The question is which of 13 crystals of space group P-1 has a formation energy of -0.655 eV/atom, within 0.080 eV/atom. The formation energy is calculated with PBE in VASP, one candidate at a time. Earlier calculations give the volume per atom of every candidate, listed below.

| candidate | volume per atom (Å³) |
|---|---|
| CuWSe4 | 22.3 |
| Na2CuW2O8 | 12.8 |
| LuGaAg2O4 | 14.1 |
| SmEr2In4Fe2 | 22.3 |
| Li2CuW2O8 | 11.3 |
| HfSiGePbO8 | 11.3 |
| ZrTiSiSnO8 | 11.0 |
| BiSbAs2O10 | 14.8 |
| Mn3PdSb12 | 25.9 |
| PdBiSb | 24.9 |
| ZrHfCoP | 16.4 |
| BiSbP2O10 | 13.7 |
| KBa3Cr8As8 | 21.4 |

Earlier results for crystals of space group P-1 show that those with a larger volume per atom mostly have a higher formation energy, which helps guide the choice.

I began with Na2CuW2O8 and got a formation energy of -1.866 eV/atom. To bring the value up, KBa3Cr8As8 is next, as its volume per atom is larger (21.4 Å³). The result is -0.451 eV/atom. That is too high, so a crystal with a smaller volume per atom comes next: ZrHfCoP, whose volume per atom is 16.4 Å³. It gives -0.949 eV/atom. After three runs, I have to report no hit. The guiding rule, together with what the runs gave, puts the volume per atom of the wanted crystal between 16.4 Å³ and 21.4 Å³, with -0.655 eV/atom as the aim. No candidate left untried falls there. Nearest was KBa3Cr8As8, with -0.451 eV/atom.